At which biaxial strain in the (001) plane does the volume per atom of TiWO4 (P-42_1m) reach 11.161 Å³, within 0.030 Å³? Calculations with PBEsol in VASP answer this. Sampling is restricted to 0, +1.5, +3 and +4.5 %, with nothing in between.

At +1.5 %, the first run gives 10.989 Å³. So far the result is too low. Because stretching a crystal usually gives it more volume, the search turns to +4.5 %. The run there gives 11.383 Å³. By a linear estimate, the target lies at about +2.8 %. Running at the nearest setting, +3 %, yields 11.174 Å³. This falls within the tolerance, so the search for 11.161 Å³ ends with three runs.